We look for a band gap of 1.27 eV, within 0.06 eV, among 13 crystals that contain arsenic. Each candidate gets its own r2SCAN calculation in GPAW 26.7.0. The crystal structures were relaxed beforehand with PBEsol. Already known for all candidates is the mean atomic mass, listed here:

```
candidate      structure  mean atomic mass (u)
GaAuAsP             Pmm2                 93.15
Cd2AsBr             P3m1                 94.91
Cd2Ge2Bi2AsP          C2                111.74
Ga3SbAsP            P3m1                 72.80
Al2SbAs           Pmn2_1                 62.66
AlGa2As2P           P3m1                 57.87
Al2InAs3           I-4m2                 65.59
Al2In3As5           Imm2                 77.30
Hg3As2             Pn-3m                150.32
AlGa2InAs2P2          Pm                 61.63
K3Li3AsP             R3m                 30.50
Al2Ga2InAs3P2         Pm                 59.49
Li4Zn4AsP3         P-43m                 38.09
```

We rely on a trend seen in crystals that contain arsenic. There, the band gap is mostly smaller when the mean atomic mass is higher. The trend applies only to crystals that contain arsenic.

1. The first candidate is AlGa2InAs2P2. Its band gap comes out at 0.88 eV.
2. Below target. We move to a lower mean atomic mass and calculate K3Li3AsP, at 30.50 u. This gives 1.57 eV.
3. A linear estimate from the last two results points to a mean atomic mass of about 44.03 u. The closest candidate left is Li4Zn4AsP3, with 38.09 u. Its result is 1.30 eV.

Its result meets the target of 1.27 eV. This crystal is the answer.